### A target effective electron mass among crystals that contain oxygen

Among 10 crystals that contain oxygen, we search for one with an effective electron mass of 0.293 mₑ within 0.030 mₑ, calculating each candidate separately with WC in FLEUR. All structures used here had first been relaxed with PBE. Values of band gap from earlier calculations are collected for all candidates in the following table.

```
candidate         structure  band gap (eV)
La2BeSnO6               R-3            3.7
Cu3AgO2                R-3m            0.6
Sc2O3                  R-3c            4.1
Sr4Sb2O              I4/mmm            1.0
BaNbSbO6               P312            2.4
LiInO2                P-6m2            0.3
BaCaYTaO6             F-43m            3.4
Zr3HfO8                Pmmm            3.3
ScSbO4                 Cmmm            1.4
CaTiO3     cubic perovskite            1.8
```

The choice was guided by earlier results for crystals that contain oxygen, among which those with a larger band gap mostly also have a larger effective electron mass. We start with Sc2O3, which gives an effective electron mass of 1.682 mₑ. Too high, so a crystal with a smaller band gap is tried: LiInO2, at 0.3 eV, which gives 0.144 mₑ. A straight line through the last two results puts the target at a band gap of about 0.7 eV. Of the remaining candidates, Cu3AgO2 comes nearest (0.6 eV), and it gives 1.026 mₑ. The target was 0.293 mₑ. Judging by the results and the guiding rule, this requires a band gap from 0.3 eV to 0.6 eV. No candidate left to try has a value in this window, so the search stops. The nearest value found was 0.144 mₑ, for LiInO2.